Finding the biaxial strain in the (001) plane that gives Hf4P4C (I4/mmm) the wanted volume per atom

Using PET-OMat-S in UPET 0.3.1, we looked for the biaxial strain in the (001) plane at which the volume per atom of Hf4P4C (I4/mmm) comes to 23.46 Å³, allowing a deviation of 0.04 Å³. Calculations are available only at -3.6, -2.4, -1.2 and 0 %, so the answer is limited to these settings.

We started at 0 %, which gives 23.69 Å³.

So far the result is too high. Because stretching a crystal usually gives it more volume, the search continued with -1.2 % and obtained 23.46 Å³.

This is within the tolerance, which ends the search after two runs.